Finding a specified density among crystals of space group R-3m

The question is which of 9 crystals of space group R-3m has a density of 5.534 g/cm³, within 0.200 g/cm³. We calculate the density for one candidate at a time, with WC in ABINIT 10.8.3.

For every candidate, the mean atomic mass is known beforehand. It is given in the following table.

| candidate | mean atomic mass (u) |
|---|---|
| IrRu | 146.6 |
| B6As | 20.0 |
| RbScS2 | 48.6 |
| TiMo | 71.9 |
| LiScS2 | 29.0 |
| B6P | 13.7 |
| BaCdF4 | 54.3 |
| MgAl | 25.6 |
| BaHgF4 | 69.0 |

Previous results for crystals of space group R-3m suggest a rule we can use here: a higher mean atomic mass mostly comes with a higher density. We pick candidates accordingly. For B6As, the first candidate, the density is 3.618 g/cm³. Too low. The next candidate should have a higher mean atomic mass, so we take LiScS2, whose mean atomic mass is 29.0 u. Result: 2.778 g/cm³. Contrary to the rule of thumb, LiScS2 took us further from the target. The mean atomic mass evidently does not decide everything, and the search goes on. We are below the target and go to a higher mean atomic mass: the calculation for BaCdF4, with a mean atomic mass of 54.3 u, yields 5.569 g/cm³. That meets the target of 5.534 g/cm³, so the search stops with this crystal.